Target: a minimum direct gap of 2.89 eV for MgZn3S4 (Pmn2_1), with a tolerance of 0.02 eV. The setting to vary is the thickness of a film with (100) faces, and the calculations use PBEsol in VASP. We can only run the calculations at 3.8, 5.7, 7.7 and 9.6 Å.

We start at 9.6 Å and get 2.73 eV. The value from the first run, made at the extreme setting, is too low. With only one direction left, we take 7.7 Å next. The result is 2.82 eV. We keep going in the same direction, to 5.7 Å, since the last step did not go far enough. The result is 2.88 eV. The result matches the target within the tolerance, so we stop here.